Exercise: at which share of Sc replaced by Pb does the maximum zone-centre vibration frequency of ScSe (rock salt) reach 173.77 cm⁻¹, within 6.00 cm⁻¹? We answer this with calculations using PBEsol in VASP 6.6.1. The runs can be done at 0, 25, 50, 75 and 100 %. No other settings are possible.

The first setting is 50 %. The value there is 162.11 cm⁻¹. We are too low, but one run cannot show the way. The next run is at 25 %. It gives 189.84 cm⁻¹. Compare the neighbouring settings 25 % and 50 %. One result lies above 173.77 cm⁻¹ and one below. Neither is within the tolerance, so no setting fits. The nearer result belongs to 50 %: 162.11 cm⁻¹. A straight line between them meets the target at about 39 %.